Calculations with G0W0@PBE in VASP are used to search 12 crystals of three elements for a minimum direct gap of 1.0 eV, within 0.2 eV. One candidate is calculated at a time. The crystal structures used here had previously been relaxed with PBEsol.

The mean atomic masses of the candidates are known beforehand and are tabulated below.

```
candidate     structure  mean atomic mass (u)
TaAlO4             C2/m                    45
In3BP4            P-43m                    60
BaSrF4           P4/mmm                    50
Ca3ZnO4           Pm-3m                    31
ScPtSb     half-Heusler                   121
AlGa2As3          I-4m2                    65
YInN2              P3m1                    58
BaTiSe3            P3m1                    84
Na3BrCl2          P-3m1                    37
Al4As3P             R3m                    45
ZrHf3O8            Amm2                    63
NbRuSb     half-Heusler                   105
```

Within crystals of three elements, earlier results show a smaller minimum direct gap for most of those with a higher mean atomic mass. This serves as a guide in choosing among the candidates. A first calculation, for Na3BrCl2, gives 7.1 eV. To lower the result, the next crystal has a higher mean atomic mass: NbRuSb, at 105 u. Its calculation gives 1.9 eV. Using a linear estimate from the last two results, the target corresponds to a mean atomic mass of about 117 u. ScPtSb is closest with 121 u, and its calculation yields 0.9 eV. The crystal sought has thus been found after three runs.